Tuning the lattice parameter a of Si5Ge (Imm2) by pressure

We want the pressure that brings the lattice parameter a of Si5Ge (Imm2) to 3.78 Å, give or take 0.01 Å. Calculations with Tersoff, run in LAMMPS, are used to find it. Worth bearing in mind that runs are limited to 0, 2, 4, 6 and 8 GPa.

A first calculation at 4 GPa comes out at 3.82 Å. Current result too high. Physically, pressure usually shortens the lattice parameters. That points towards 8 GPa, which returns 3.78 Å. Inside the tolerance, so no further runs are needed. Two runs in all.